At which biaxial strain in the (100) plane does the density of TaNbCN (P4/mmm) come to 10.955 g/cm³, within 0.030 g/cm³? This is determined here with BLYP calculations carried out in VASP. Runs can be carried out only at -2.4, -1.2, 0, +1.2 and +2.4 %, so the answer has to be found among these settings.

The search begins at 0 %, where the result is 10.786 g/cm³.

So far the value is too low. Since stretching a crystal usually lowers its density, the next setting should lie on the side that corrects this, and -1.2 % was chosen. It gave 10.943 g/cm³. With this result the target of 10.955 g/cm³ is met within the tolerance, and the search ends.